Among 10 crystals of four elements, one is sought whose density is 11.136 g/cm³ within 0.300 g/cm³. Calculations with PBEsol in VASP are run on one candidate after another. The candidates and their known mean atomic mass are as follows.

| candidate | structure | mean atomic mass (u) |
|---|---|---|
| ScNbGe2O8 | I-4m2 | 34 |
| LiGaCuAu | F-43m | 84 |
| CrW3CN3 | P3m1 | 82 |
| TaZn2SbAs4 | Pmm2 | 92 |
| HfGe2SnO8 | Cmmm | 48 |
| VPt7Si5Ge3 | Pm | 111 |
| BaSrV2O6 | P4/mmm | 42 |
| Ga2NiSe2S2 | C2 | 60 |
| Ta2V2CN3 | C2/m | 65 |
| Mg3Ag2P2S | P4/mmm | 48 |

In earlier results for crystals of four elements, the density was mostly higher where the mean atomic mass was higher. This helps decide which candidate to try.

1. We start with CrW3CN3 and get 14.148 g/cm³.
2. That is above the target. A crystal with a lower mean atomic mass should help, so Ga2NiSe2S2 (60 u) is next, giving 4.749 g/cm³.
3. Since the result is too low, we turn to Ta2V2CN3, which has a higher mean atomic mass (65 u). It gives 11.199 g/cm³.

This crystal meets the target, and we stop.